### The minimum direct gap across crystals that contain oxygen and the choice of a candidate

We search 15 crystals that contain oxygen for a crystal with a minimum direct gap of 4.937 eV, accepting deviations up to 0.100 eV. Each candidate is calculated separately with HSE06 in VASP.

Earlier calculations provide the formation energy for every candidate, and these values are collected in the table below.

| candidate | formation energy (eV/atom) |
|---|---|
| Li3VO4 (I-42m) | -2.469 |
| NbAlPb2O6 (Fm-3m) | -2.218 |
| SnPbO3 (I4/mcm) | -1.401 |
| La2MgGeO6 (R-3) | -3.009 |
| ZnMoO4 (P2/c) | -1.833 |
| HfCd4SiO8 (P2/m) | -1.928 |
| BaZnO2 (R-3m) | -2.009 |
| MgGeO3 (R-3) | -2.254 |
| Ba3SnO4 (Amm2) | -2.310 |
| Sr2ZrSnO6 (P4/mmm) | -2.862 |
| Ca2ScTaO6 (Fm-3m) | -3.232 |
| LaLuO3 (Pnma) | -3.659 |
| LaAlCu2O4 (C2/m) | -2.145 |
| Zr2HfTiO8 (Cmm2) | -3.523 |
| SrCaO2 (P4/mmm) | -2.866 |

Since earlier results for crystals that contain oxygen show a smaller minimum direct gap mostly accompanying a higher formation energy, this relation serves as a guide in the search.

The search starts with LaLuO3, whose minimum direct gap is calculated to be 6.399 eV.

Since the result lies above the target, we turn to a crystal with a higher formation energy, namely SrCaO2 at -2.866 eV/atom. It gives 4.923 eV.

The crystal therefore matches the target within the tolerance and is the one the search was looking for.